Among 9 crystals that contain platinum, one with a density of states near the Fermi level of 0.395 states/eV per atom is sought. The tolerance is 0.020 states/eV per atom. Candidates are calculated one after another with r2SCAN in the unnamed plane-wave code. The mean nearest-neighbour distance of each candidate is known from earlier calculations. The table lists these values.

| candidate | mean nearest-neighbour distance (Å) |
|---|---|
| PtSi (Pnma) | 2.4172 |
| Ti2PtMoSi4 (Pm) | 2.4678 |
| ZnPt (WC type) | 2.6266 |
| Mg2TaPt3 (P4/mmm) | 2.7622 |
| PtIrSiGe (Pm) | 2.4198 |
| Mg2PtSn (P6_3/mmc) | 2.7120 |
| AlPt (CsCl type) | 2.6555 |
| PtRh (I4_1/amd) | 2.7356 |
| PtSn (P6/mmm) | 2.7866 |

Among crystals that contain platinum, a larger mean nearest-neighbour distance mostly goes with a higher density of states near the Fermi level. The search uses this to pick candidates. The first candidate is ZnPt. Its density of states near the Fermi level comes out as 0.436 states/eV per atom. The value is above the target. The next candidate should have a smaller mean nearest-neighbour distance. Ti2PtMoSi4 has 2.4678 Å, and it gives 0.388 states/eV per atom. Ti2PtMoSi4 gives 0.388 states/eV per atom, close enough to 0.395 states/eV per atom. No further candidate is needed.